# Choosing the strain along [010] under uniaxial stress for a target uniaxial stress in Si2GeO6 (C2)

This section looks for the strain along [010] under uniaxial stress that brings the uniaxial stress of Si2GeO6 (C2) to 0.674 GPa within 0.060 GPa. Each run is a rigid-ion Morse calculation in LAMMPS 22 Jul 2025. Runs can only be done at the following settings: -1, -0.5, +0.5 and +1 %.

The first setting is +0.5 %, which gives 0.329 GPa. A value that is too low has to be corrected, and because more stretching needs more tensile stress, the correction means going to +1 %. That run gives 0.637 GPa. That is close enough to 0.674 GPa, and the search ends after two runs.